The task here is to find the biaxial strain in the (010) plane that brings the strain normal to the plane of FeCoNiPt (Pmmm) to 1.0 %, with a tolerance of 0.3 %. The answer comes from calculations with EAM using LAMMPS 22 Jul 2025. Calculations are available only at the following settings: -1.6, -0.8, +0.8 and +1.6 %.

At +0.8 %, the first calculation gives −1.3 %. The value so far is too low. Since a crystal that is stretched in a plane usually gets thinner across it, the next setting should lie on the side this indicates, so we try −0.8 %. It gives 1.2 %. With this, the target of 1.0 % is met within the tolerance, and the search is complete. An interpolation between the runs places a value of exactly 1.0 % at roughly −0.672 %.